The question is which strain along [001] under uniaxial stress gives Bi2SeO2 (I4/mmm) a uniaxial stress of 1.094 GPa, within 0.100 GPa. It is answered by calculations with PBEsol, carried out in SIESTA. Calculations are available only at the following settings: -1.5, -0.75, +0.75 and +1.5 %.

Starting at +0.75 %, the result is 0.797 GPa.

The next run uses +1.5 % and gives 1.545 GPa. This choice follows from the value so far being too low, since more stretching needs more tensile stress.

No setting meets the tolerance. The neighbouring settings +0.75 % and +1.5 % give results on either side of the target of 1.094 GPa, but neither is close enough. The nearer is +0.75 %, at 0.797 GPa, and linear interpolation between the two places the target at about +1.05 %.